We seek, among 12 crystals that contain zinc, a crystal whose bulk modulus is 75.0 GPa, to within 2.0 GPa. Candidates are calculated one after another with PET-OMAD-S in UPET.

The volume per atom of each candidate has been calculated before. The table that follows reports these results.

| candidate | structure | volume per atom (Å³) |
|---|---|---|
| ZnSiSbAs | I2_12_12_1 | 24.14 |
| Mg2Zn2Te3Se | Fmm2 | 28.89 |
| Zn3HgTe4 | P-43m | 29.56 |
| Zn7Pt3 | Im-3m | 16.58 |
| Zn4TeSe2S | Amm2 | 22.92 |
| Zn3CdS4 | Cm | 20.54 |
| CaZnGaPt | R3m | 20.16 |
| Zn2SeO | P-4m2 | 16.39 |
| NaLaZn2Ag2 | Cm | 21.43 |
| MgZnCdS3 | C222_1 | 22.04 |
| Mg2ZnGeS4 | P4mm | 17.42 |
| ZnHgTeSe | R3m | 28.33 |

Among crystals that contain zinc, a larger volume per atom has in earlier results mostly gone together with a lower bulk modulus. The search draws on this tendency. We begin with ZnHgTeSe, which gives 47.0 GPa. The value lies below the target. A smaller volume per atom is called for, and CaZnGaPt, at 20.16 Å³, gives 64.4 GPa. Since the value is too low, the next candidate should have a smaller volume per atom. For Mg2ZnGeS4 (17.42 Å³), the result is 74.4 GPa. The result falls within the tolerance around the target. This crystal is therefore the one looked for, found after three runs.